The band gap of crystals that contain gallium: a search for a target value

The task is to find a crystal with a band gap of 3.0 eV among 11 crystals that contain gallium. A result within 0.1 eV counts. We run revPBE+D3(BJ) in CP2K 2026.2, one candidate at a time. We already know the volume per atom of every candidate from earlier calculations. Here they are.

```
candidate           volume per atom (Å³)
GaAlP2 (Cm)                        19.86
Ga2SbAs (P-4m2)                    25.53
AlGaIn4As2P4 (Cm)                  24.31
GaAlN2 (P-4m2)                     10.81
Ga4InP5 (I-4m2)                    20.92
Al3Ga2As3P2 (Imm2)                 21.34
GaAlN2 (R3m)                       10.87
GaAlP2 (R3m)                       19.81
LiGaSe2 (Ima2)                     22.14
GaInP2 (P-4m2)                     22.52
GaB6Sb2As5 (R3m)                   15.74
```

We can use a trend seen in crystals that contain gallium. Those with a larger volume per atom mostly have a smaller band gap.

Candidate one is Al3Ga2As3P2, with a result of 1.5 eV. Since the value is too low, a crystal with a smaller volume per atom is chosen next. This is GaB6Sb2As5, with 15.74 Å³, and it gives 0.0 eV. With GaB6Sb2As5, we got further from the target, not closer. The rule of thumb failed here. Other factors matter besides the volume per atom. The search continues. To bring the value up, the next candidate has a smaller volume per atom: GaAlN2 (P-4m2) (10.81 Å³). The result is 2.9 eV. We have found the crystal we were looking for. The search is over.